**Strain along [110] under uniaxial stress required for a given volume per atom of BeO (P4_2/mnm)**

For BeO (P4_2/mnm), the strain along [110] under uniaxial stress is varied until the volume per atom equals 6.916 Å³ within 0.008 Å³. Each run uses LDA in VASP 6.6.1. For this search, runs are limited to -2, -1, 0, +1 and +2 %.

The search starts at 0 %, which gives 6.958 Å³. With the result too high, the search turns to the side indicated by physics: stretching a crystal usually gives it more volume. Accordingly, -2 % is run next and returns 6.875 Å³.

A straight line through the last two runs reaches the target at about -1.0 %. The nearest available setting is -1 %, which gives 6.917 Å³. The result matches 6.916 Å³ within the tolerance. The search ends here.